I looked for one of 16 crystals that contain antimony with a shear modulus of 34.39 GPa within 2.00 GPa, calculating the candidates one by one with SevenNet-l3i5 in SevenNet. From earlier calculations, the formation energy of each candidate is as follows:

| candidate | formation energy (eV/atom) |
|---|---|
| Al5InSb2As4 (Pmm2) | −0.33 |
| Ga4In4SbAs6P (Pm) | −0.24 |
| AlGa3Sb2As2 (P-4m2) | −0.23 |
| AlGa3In2Sb6 (P3m1) | −0.12 |
| In3SbAsP (P3m1) | −0.16 |
| AlBSbAs (R3m) | 0.04 |
| B2SbN3 (Cmc2_1) | −0.37 |
| Al2GaInSb2As2 (C2) | −0.25 |
| ZnPbSb4O12 (P-31m) | −1.40 |
| Li6SbAsO8 (P2) | −1.83 |
| Ga5InSb3As2P (Cm) | −0.22 |
| In2SbP (P3m1) | −0.13 |
| TaSbO5 (P1) | −2.03 |
| AlCo2Ag2Sb (P3m1) | −0.03 |
| Fe2SbP (P-6m2) | −0.11 |
| Ga4BiSb3 (P-4m2) | −0.09 |

Past results for crystals that contain antimony show the formation energy and shear modulus moving in opposite directions for the most part, with a higher formation energy generally meaning a lower shear modulus. That shaped the order of the search.

1. I started with AlBSbAs, which came out at 30.80 GPa.
2. That is too low, so the next candidate had a lower formation energy: Fe2SbP, at −0.11 eV/atom. It gave 32.70 GPa.

So this is the crystal in question, and the search ended after two runs.